# Biaxial strain in its plane as a means to set the mean nearest-neighbour distance of C (single layer)

The question is at which biaxial strain in its plane the mean nearest-neighbour distance of C (single layer) reaches 1.430 Å, within 0.003 Å. Calculations with AIREBO in LAMMPS answer it. Values can be obtained at -1.2, 0, +1.2 and +2.4 %, but not in between.

The first run, at 0 %, gives 1.397 Å. The result so far is too low. Since stretching a crystal usually moves its atoms apart, the next setting is +1.2 %. It gives 1.413 Å. A linear estimate from the last two runs puts the target near +2.5 %. The closest available setting is +2.4 %, which gives 1.430 Å. That is within the tolerance, so no further run is needed.